## Adjusting the density of YScV2Si4S4 (I4mm) by biaxial strain in the (001) plane

This section describes a search for the biaxial strain in the (001) plane that brings the density of YScV2Si4S4 (I4mm) to 4.05 g/cm³, within 0.01 g/cm³. All runs use r2SCAN in VASP 6.6.1. The set of admissible settings is restricted to 0, +0.8, +1.6 and +2.4 %.

Starting at +1.6 %, the value obtained is 4.01 g/cm³. At this stage the result is too low. It is known that stretching a crystal usually lowers its density. The search therefore moves to 0 %, where the calculated value is 4.10 g/cm³. A straight line through the last two runs reaches the target at about +0.89 %. The nearest available setting is +0.8 %, which gives 4.05 g/cm³. This is sufficiently close to 4.05 g/cm³, and the search concludes at this point.